For Li2LaIn (Heusler), the pressure giving a maximum zone-centre phonon frequency without LO shift of 325.4 cm⁻¹ within 0.6 cm⁻¹ is sought by calculation (PBEsol, Quantum ESPRESSO). Settings that can be run are limited to 0, 0.5, 1 and 2 GPa.

Initial setting 0 GPa. Result: 320.7 cm⁻¹. The starting setting was the end of the available range, and its value was too low. The search can move in one direction only. Next: 0.5 GPa, giving 323.7 cm⁻¹. A linear estimate gives about 0.78 GPa. Run at 1 GPa, nearest possible: 326.8 cm⁻¹. Between 0.5 GPa and 1 GPa there is no further setting, and the target 325.4 cm⁻¹ lies between their results without either being within tolerance. Nearest result: 326.8 cm⁻¹, from 1 GPa. Estimated crossing by straight line: about 0.77 GPa.